Tuning the density of HfTaVC3 (P3m1) by biaxial strain in the (0001) plane

Target: density of 11.168 g/cm³ for HfTaVC3 (P3m1), within 0.010 g/cm³. Setting to vary: biaxial strain in the (0001) plane. Calculations with PBE in VASP. Settings are limited to 0, +0.5, +1 and +1.5 %. Other values cannot be run.

Initial setting 0 %. Got 11.322 g/cm³. So far the value is too high. We know that stretching a crystal usually lowers its density. That points to +0.5 %, which gives 11.245 g/cm³. A line through the last two points hits the target near +1.00 %. Closest option is +1 %. Got 11.167 g/cm³. Close enough to 11.168 g/cm³. Search done after three runs.